We look for the biaxial strain in the (0001) plane at which the maximum zone-centre phonon frequency without LO shift of GeC (P6_3mc) reaches 789.90 cm⁻¹, within 2.00 cm⁻¹, and answer this with PBEsol calculations in Quantum ESPRESSO. At present the workflow accepts just the settings -2, -1, 0, +1 and +2 %.

We begin with a run at 0 %, which gives 770.88 cm⁻¹.

Since the value is too low and one point gives no direction, we make a second run at +2 %. It yields 756.09 cm⁻¹.

Drawing a straight line through the last two results, we expect the target at about -2.6 %. The closest setting we can use is -2 %, which gives 788.64 cm⁻¹.

The value is close enough to 789.90 cm⁻¹, so no further runs follow.